Our task concerns Ba2IrO4 (I4/mmm). We look for the biaxial strain in the (001) plane at which its density of states near the Fermi level is 0.48 states/eV per atom, within 0.01 states/eV per atom. The calculations use PBEsol and run in VASP. Keep in mind that only a few settings are available. They are -2, -1, 0, +1 and +2 %.

First we try -1 %. We obtain 0.50 states/eV per atom.

The result is above the target. We do not yet know the direction to move. We try -2 % and get 0.48 states/eV per atom. This value lies within the tolerance. The search ends after two runs.